**A wanted formation energy among crystals of four elements: search notes**

Aim: find which of 10 crystals of four elements reaches a formation energy of -0.2991 eV/atom, give or take 0.0600 eV/atom. Method HSE06, program unnamed, one crystal at a time.

For each candidate the mean nearest-neighbour distance is already known from earlier calculations, as follows.

```
candidate           mean nearest-neighbour distance (Å)
Cd2Sn2AsP3 (C2)                                  2.5458
KNaMnCl6 (P312)                                  2.4402
Zn2Cd2SeS3 (R3m)                                 2.4456
CdCu2SiTe4 (Aem2)                                2.5667
Al4GeSb2Se (I-42m)                               2.5297
Mg2InCuS4 (I-42m)                                2.3991
BaSrNi2S6 (P-6m2)                                2.4589
GaCuSeS (Cc)                                     2.3332
Ba3Ti2SnO9 (P-3m1)                               2.1530
Ti3GeN4O2 (P1)                                   1.8115
```

My choice follows earlier results for crystals of four elements, in which a larger mean nearest-neighbour distance mostly came with a higher formation energy.

1. First candidate: Zn2Cd2SeS3. Its formation energy comes out as -0.8338 eV/atom.
2. Since the value is too low, I pick CdCu2SiTe4, whose mean nearest-neighbour distance is larger at 2.5667 Å. Result: -0.2150 eV/atom.
3. The linear estimate from the last two results is a mean nearest-neighbour distance of roughly 2.5502 Å. The closest remaining candidate is Cd2Sn2AsP3, at 2.5458 Å. Result: -0.1756 eV/atom.
4. The result for Cd2Sn2AsP3 moved away from the target, against the rule of thumb, so mean nearest-neighbour distance is not all that counts. I carry on. Since the value is too high, I pick Al4GeSb2Se, whose mean nearest-neighbour distance is smaller at 2.5297 Å. Result: -0.3318 eV/atom.

It matches -0.2991 eV/atom within the tolerance, so this is the crystal I wanted.